To determine the biaxial strain in the (111) plane at which InN (zinc blende) attains a maximum zone-centre phonon frequency without LO shift of 455.86 cm⁻¹, within 1.00 cm⁻¹, a series of PET-MAD-S 1.6 calculations was carried out in UPET. Only the settings 0, +1, +2 and +3 % can be examined, as the runs are restricted to these values.

At 0 %, the initial run yields 458.09 cm⁻¹.

With the first run placed at one end of the range of settings and its result too high, the remaining candidates all lay on one side, and the following run, at +2 %, gave 447.10 cm⁻¹.

As the target lies between the results for 0 % and +2 %, the intermediate setting +1 % was calculated, with the result 452.74 cm⁻¹.

The neighbouring settings 0 % and +1 % enclose the target of 455.86 cm⁻¹, yet both results miss it by more than the tolerance. The best available choice is therefore 0 %, which gives 458.09 cm⁻¹. A straight line between the two results meets the target near +0.4 %.

The following table gathers all of the runs described above, arranged in the order in which they were made.

```
strain (%)	max. phonon at Γ, no LO shift (cm⁻¹)
0	458.09
2	447.10
1	452.74
```